Target: a density of 5.366 g/cm³ for InSe (P6_3/mmc), within 0.080 g/cm³, set by share of In replaced by Al. Runs use rev-vdW-DF2 in VASP 6.6.1. The choice of setting is restricted to 0, 12.5, 62.5, 75 and 100 %.

A first run at 62.5 % yields 4.303 g/cm³. This is too low, and one run does not show which way to go, so a second run follows at 75 %. It gives 4.046 g/cm³. The last two runs, joined by a straight line, reach the target at about 11 %. The run at 12.5 %, the nearest setting, yields 5.163 g/cm³. By a straight line through the last two results, the target lies at about 1 %. Run at the nearest setting, 0 %: 5.351 g/cm³. The target 5.366 g/cm³ is met within the tolerance, which ends the search after four runs.